Lattice parameter b of GaInTe2 (I222) as a function of pressure

Goal: find the pressure at which the lattice parameter b of GaInTe2 (I222) reaches 8.3064 Å, within 0.0200 Å. Calculations with r2SCAN in VASP. The grid of settings is fixed at 0, 1, 2, 3 and 4 GPa, so every run has to use one of these.

Run 1: 0 GPa, result 8.3687 Å. As pressure usually shortens the lattice parameters, a value that is too high calls for a step toward 2 GPa. That run gives 8.1521 Å.

Straight-line estimate: 0.6 GPa. Next run at 1 GPa, the nearest available, returns 8.2508 Å. Between 0 GPa and 1 GPa there is no further setting, and neither hits 8.3064 Å within tolerance. Best result: 1 GPa, at 8.2508 Å. Interpolating linearly between the two gives about 0.5 GPa for the target.